To find the pressure that brings the mean nearest-neighbour distance of Si5SnC6 (P3m1) to 1.898 Å within 0.001 Å, runs with PBEsol in VASP are made at several settings. Runs could be performed at 0, 1.5, 3, 4.5 and 6 GPa and at no other settings.

A first calculation at 1.5 GPa gives 1.893 Å.

Here the value was too low, and pressure usually brings the atoms closer together. The next setting chosen on that basis was 0 GPa, giving 1.897 Å.

The result falls within the tolerance, which concluded the search.